This section looks for the biaxial strain in the (0001) plane at which the volume per atom of KTlBr2 (P-3m1) is 35.18 Å³, within 0.03 Å³. All runs use PBEsol in VASP. The accessible settings are limited to -0.5, 0, +0.5 and +1 %, and no intermediate values can be run.

The first run, at +0.5 %, gives 35.58 Å³.
So far the result is too high, and stretching a crystal usually gives it more volume. This points to 0 % as the next setting, which yields 35.39 Å³.
A straight line through the last two runs reaches the target at about −0.55 %. The nearest available setting is −0.5 %, which gives 35.19 Å³.
That result lies within the tolerance, so the search stops here after three runs.